## Tuning the minimum direct gap of KLiSe (P4/nmm) by biaxial strain in the (110) plane

The question is at which biaxial strain in the (110) plane the minimum direct gap of KLiSe (P4/nmm) reaches 3.563 eV, within 0.010 eV. We answer it with HSE06 calculations in VASP. Structural relaxation was done separately, with PBEsol, ahead of the calculations reported here. Keep in mind that the calculations are available at -0.75, 0, +0.75 and +1.5 % and at no other settings.

Starting at +0.75 %, we obtain 3.629 eV. Too high. One run is not enough to know which way to go, so the next run is at +1.5 %. It gives 3.560 eV. This falls inside the tolerance, so no further runs are needed. In total the search took two runs.